This section searches 12 crystals of space group Cmcm for one with a maximum zone-centre phonon frequency without LO shift of 3819.2 cm⁻¹, within 100.0 cm⁻¹, calculating one candidate at a time with PBE in Quantum ESPRESSO 7.5. Listed below is the volume per atom for each candidate, as found in earlier calculations.

```
candidate  volume per atom (Å³)
AgBF4                    14.630
NaHO                     11.405
CsAuSe                   39.407
NaBF4                    12.863
RbHO                     18.670
Na2AuP                   22.227
Si                       21.990
CaBi2O4                  15.943
K2CuAs                   28.552
KTaO3                    20.413
TlCl                     33.192
LiTaO3                   14.393
```

For crystals of space group Cmcm, earlier results point to a trend: a larger volume per atom mostly comes with a lower maximum zone-centre phonon frequency without LO shift. The choice of candidates follows it.

The search begins with TlCl, which gives 100.1 cm⁻¹.

With the value below the target, NaHO is tried next for its smaller volume per atom of 11.405 Å³. The result is 3801.7 cm⁻¹.

Since the result falls within the tolerance of the target, this crystal is the answer and the search ends.